To locate the biaxial strain in the (0001) plane that brings the minimum direct gap of BAs (wurtzite) to 3.1 eV (tolerance 0.1 eV), we carried out a series of G0W0@PBE calculations with VASP. The structures entering these calculations had been optimized with PBE. Calculations are available only at the following settings: -1, 0, +1 and +2 %.

The search started at 0 % with a result of 2.8 eV. This is too low, and since the direction of change is not yet known, a second run was made at +2 %. It gives 2.4 eV. A straight line through the last two runs reaches the target at about -1.5 %. The nearest available setting, -1 %, gives 3.1 eV. The search concludes at -1 %, whose value of 3.1 eV meets the target.